At which strain along [001] under uniaxial stress does the volume per atom of Li2TaNbO6 (C2) come to 11.829 Å³ within 0.020 Å³? This was determined from a series of PET-MAD-S 1.6 calculations performed with UPET 0.3.1. Runs are available at 0, +1, +2 and +3 % and at no other settings.

We began at +2 %, which yields 12.075 Å³.

The value obtained so far is too high. Since stretching a crystal usually gives it more volume, the next run was made at 0 %, which gives 11.835 Å³. With the target of 11.829 Å³ now matched within the tolerance, the search ends after two runs.